This search concerns BaTi2O5 (C2). We want the biaxial strain in the (100) plane at which its band gap is 2.050 eV, within 0.010 eV. All runs use PBEsol in SIESTA 5.4.2. Only the settings -3.6, -2.4, -1.2 and 0 % can be used for the runs.

Run 1 is at -3.6 %. We get 1.932 eV. The first setting was at the edge of the range. Its result is too low. The remaining settings all lie on one side of it. Next comes -2.4 %, which gives 1.963 eV. We draw a straight line through the last two results. It meets the target at about +1.0 %. We run at 0 %, the closest setting we have, and get 2.071 eV. Between -2.4 % and 0 % the target must be crossed. So the next run is at -1.2 %. This gives 2.023 eV. Settings -1.2 % and 0 % sit next to each other. The target 2.050 eV falls between their results. Neither is close enough. The nearer one is 0 %, with 2.071 eV. Drawing a line between them, we reach the target at about -0.5 %.